Choosing the biaxial strain in the (010) plane for a target band gap in Al4SbAs3 (Cm)

For Al4SbAs3 (Cm), we search for the biaxial strain in the (010) plane that gives a band gap of 0.888 eV, with a tolerance of 0.010 eV. The calculations use PBE in VASP. The available settings are -0.5, 0, +0.5 and +1 %. Nothing in between can be computed.

At 0 %, our first calculation gives 0.957 eV. That is too high. One run does not tell us which way to go, so we make a second run at +1 %, which gives 0.813 eV.

Fitting a straight line to the last two points gives about +0.48 %. The closest setting we can use is +0.5 %, with a result of 0.887 eV. The result lies within the tolerance, which completes the search.